# Finding the biaxial strain in the (100) plane that gives SiGe (Pmma) a chosen density

We vary the biaxial strain in the (100) plane for SiGe (Pmma). The goal is a density of 3.99 g/cm³, within 0.01 g/cm³. The calculations use PET-OMAD-S in UPET. Settings in between cannot be run. The allowed settings are -3, -2, -1 and 0 %.

At 0 %, the first run gives 3.94 g/cm³.

The result so far is too low. We know that stretching a crystal usually lowers its density. So the next run uses -1 %. It gives 3.99 g/cm³.

This value is close enough to the target. No further runs are needed.